## Selection of crystals that contain potassium by formation energy

This entry searches 10 crystals that contain potassium for a formation energy of −0.39 eV/atom, allowing a deviation of 0.07 eV/atom. Each candidate is calculated separately with PBEsol in VASP.

Previous calculations have established the mean nearest-neighbour distance of all candidates. The values are collected in the table that follows.

| candidate | structure | mean nearest-neighbour distance (Å) |
|---|---|---|
| K2HgAs | P6_3/mmc | 3.23 |
| K3SbSe4 | R3c | 2.78 |
| K4CdAs2 | R-3m | 2.98 |
| KCu3O2 | R-3m | 1.95 |
| KIn3P2Te2 | P-4m2 | 2.72 |
| K3Cu3As2 | R-3m | 2.74 |
| K2TaNbO6 | P4mm | 2.12 |
| K7NaSe4 | P-43m | 3.23 |
| KAlSn2O6 | P4/mmm | 2.14 |
| K3Mo2IO7 | P6_3/mmc | 2.14 |

The choice follows a trend seen in earlier results for crystals that contain potassium, in which a larger mean nearest-neighbour distance mostly goes with a higher formation energy. Starting with KAlSn2O6, one obtains a formation energy of −1.43 eV/atom. Since the value is too low, K3Cu3As2 is calculated next, its mean nearest-neighbour distance (2.74 Å) being larger. The result is −0.27 eV/atom. On a linear estimate from the two most recent results, the target corresponds to a mean nearest-neighbour distance near 2.68 Å. The closest remaining candidate is KIn3P2Te2, at 2.72 Å. Its result is −0.34 eV/atom. This value agrees with the target of −0.39 eV/atom within the tolerance, so this crystal is the one sought.